Which of 12 crystals of three elements has a maximum zone-centre phonon frequency without LO shift of 189.5 cm⁻¹, within 40.0 cm⁻¹? The maximum zone-centre phonon frequency without LO shift is calculated with PBEsol in the unnamed plane-wave code, one candidate at a time. For every candidate, the volume per atom is already available from previous calculations and is listed below.

| candidate | volume per atom (Å³) |
|---|---|
| NaMgP (P6_3mc) | 24.54 |
| Ti4BN3 (Pm-3m) | 9.66 |
| WSnO5 (Pmc2_1) | 15.99 |
| La5Pb3Br (P6_3/mcm) | 30.96 |
| ThCo2H2 (P6/mmm) | 10.80 |
| Ti3Cu2W (P4/mmm) | 14.58 |
| Cd5HgS6 (P3m1) | 24.82 |
| Ba2Sn3O8 (C2/m) | 16.08 |
| Ba2ZnH6 (I4/mmm) | 13.06 |
| YInO3 (R3c) | 13.49 |
| Al2PN (P3m1) | 14.94 |
| AgIr2W (P4/mmm) | 15.10 |

In earlier results for crystals of three elements, volumes per atom and maximum zone-centre phonon frequencies without LO shift mostly move in opposite directions: a larger volume per atom, a lower maximum zone-centre phonon frequency without LO shift. The selection follows this trend. The first candidate is Ti3Cu2W, with a maximum zone-centre phonon frequency without LO shift of 271.6 cm⁻¹. Above the target. Next is WSnO5, whose volume per atom is larger at 15.99 Å³, with a result of 1016.8 cm⁻¹. Against the rule of thumb, the value for WSnO5 is further from the target. The volume per atom is clearly not the whole story. Since that is too high, La5Pb3Br, with a larger volume per atom of 30.96 Å³, is next. Result: 168.5 cm⁻¹. It meets the target 189.5 cm⁻¹, and the search ends with this crystal.